**Selecting from crystals that contain germanium by their band gaps**

Which of 15 crystals that contain germanium has a band gap of 1.017 eV, within 0.200 eV? To find out, the band gap is calculated with PBE+D3 in Quantum ESPRESSO for one candidate at a time. The crystal structures had been relaxed beforehand with PBEsol.

As a guide, the known mean atomic mass of each candidate is collected in the table that follows.

```json
[
  {"candidate": "Ge3N4", "structure": "P6_3/m", "mean atomic mass (u)": 39.1},
  {"candidate": "Zn3Al2Ge3N8", "structure": "Cmm2", "mean atomic mass (u)": 36.3},
  {"candidate": "CaGe2", "structure": "Cmmm", "mean atomic mass (u)": 61.8},
  {"candidate": "MgGeAs2", "structure": "I-42d", "mean atomic mass (u)": 61.7},
  {"candidate": "SiGe5P8", "structure": "Pm", "mean atomic mass (u)": 45.6},
  {"candidate": "Ge2SiN4", "structure": "P2_1/m", "mean atomic mass (u)": 32.8},
  {"candidate": "Ge4Se3S5", "structure": "Cm", "mean atomic mass (u)": 57.3},
  {"candidate": "Sr6SiGeO2", "structure": "Imm2", "mean atomic mass (u)": 65.8},
  {"candidate": "Na2Mg2GeSe", "structure": "Pmm2", "mean atomic mass (u)": 41.0},
  {"candidate": "Si2GeSnO8", "structure": "Pm", "mean atomic mass (u)": 31.3},
  {"candidate": "GeSnO4", "structure": "Cmmm", "mean atomic mass (u)": 42.6},
  {"candidate": "SiGeO4", "structure": "C222_1", "mean atomic mass (u)": 27.5},
  {"candidate": "Si2GeSnO8", "structure": "Pmmm", "mean atomic mass (u)": 31.3},
  {"candidate": "CaGe2", "structure": "P6_3mc", "mean atomic mass (u)": 61.8},
  {"candidate": "SiGeO4", "structure": "C2", "mean atomic mass (u)": 27.5}
]
```

In the search that follows, one guide is the trend seen earlier for crystals that contain germanium: where the mean atomic mass is higher, the band gap is mostly smaller.

We begin with Si2GeSnO8 (Pmmm), which gives 2.344 eV.

With the last value too high, GeSnO4 is taken next, as its mean atomic mass (42.6 u) is higher. The calculation yields 1.031 eV.

The crystal sought is therefore this one, found within the tolerance of the target after two runs.